## Worked example: finding the share of P replaced by Sb at which Al5AsP4 (I-4) reaches a chosen lattice parameter c

In this exercise we ask at which share of P replaced by Sb the lattice parameter c of Al5AsP4 (I-4) reaches 5.9595 Å, within 0.0300 Å. We answer it with MACE-MPA-0 calculations in MACE 0.3.16. Only the settings 0, 25, 50, 75 and 100 % are open to us, so we work with these.

Run one is at 0 % and yields 5.5372 Å. We began at one end of the range and got a value below the target. The search can only continue in one direction now. Trying 25 % gives 5.6785 Å.

Drawing a straight line through the last two points, we expect the target near 75 %. We run the closest setting, 75 %, and get 5.9452 Å. This is within the tolerance. The answer is 75 %, with 5.9452 Å, found after three runs.